Calculations with PBE in VASP 6.6.1 are used to find the share of Se replaced by S at which Cd3HgSe4 (Pm) has a lattice parameter a of 6.860 Å. A deviation of up to 0.020 Å is accepted. A run can be set up at 0, 25, 50, 75 and 100 %, but not at any other setting.

The first setting is 0 %, and it gives 7.185 Å. The result of the first run, taken at an end of the available settings, is too high. This leaves the settings on one side only. With 25 %, the calculation gives 7.104 Å.

The direction was right, but the step was too short. Going further to 50 % gives 7.023 Å. The last step went the right way but not far enough. The next run, further on at 100 %, gives 6.860 Å. This is within the tolerance, and the search ends after four runs.